At which pressure does the band gap of CF4 (C2/c) come to 10.045 eV, within 0.050 eV? Calculations with LDA in VASP 6.6.1 answer this. Before these calculations, the structures had been relaxed with another method, HSE06+D3. For this exercise, the available settings are limited to 0, 2, 4, 6 and 8 GPa.

The search begins at 6 GPa, which gives 9.856 eV.

At this point the result is too low, but one run cannot show the direction. A second run at 8 GPa yields 10.019 eV. At 8 GPa, with 10.019 eV, the target of 10.045 eV is met. The search took two runs.